## Searching crystals of space group P2/m for a given mean nearest-neighbour distance

We have 11 crystals of space group P2/m, and we want the one whose mean nearest-neighbour distance comes to 1.8555 Å, give or take 0.0100 Å. Each candidate gets its own r2SCAN+rVV10 calculation in VASP.

The mean atomic mass is known for each crystal on the list:

\begin{tabular}{lr}
\hline
candidate & mean atomic mass (u) \\
\hline
WSnS4 & 72 \\
TaPtSe4 & 115 \\
PtWSe4 & 116 \\
ZrCrSe4 & 77 \\
MoSnTe4 & 121 \\
TaPtTe2S2 & 116 \\
ReSnS4 & 72 \\
HfPtSe2S2 & 99 \\
PtWS4 & 85 \\
Cu7AgO4 & 51 \\
PtWTe4 & 148 \\
\hline
\end{tabular}

Among crystals of space group P2/m, earlier results show that a higher mean atomic mass mostly comes with a larger mean nearest-neighbour distance. This guides which candidate we try next.

We start with PtWTe4, and its mean nearest-neighbour distance comes out as 2.7057 Å. Too high. Cu7AgO4, whose mean atomic mass is 51 u, is lower in mean atomic mass and gives 1.8583 Å. This is the one, so we stop the search here.